Search over biaxial strain in the (001) plane for a chosen density of GeSnTe2 (P4/mmm)

The aim was to find the biaxial strain in the (001) plane at which the density of GeSnTe2 (P4/mmm) reached 5.805 g/cm³, within 0.020 g/cm³. This was determined by calculations with PBE in Quantum ESPRESSO 7.5. The runs were restricted to the following settings: 0, +1, +2 and +3 %.

At 0 %, the starting point, the result was 6.157 g/cm³. It was known that stretching a crystal usually lowers its density. As the value was too high, +2 % was chosen next, and it gave 5.922 g/cm³. The straight line through the two most recent results crossed the target near +3.0 %. At +3 %, the nearest available setting, the result was 5.811 g/cm³. The target was reached at +3 %, where the result was 5.811 g/cm³. In total, three runs were made.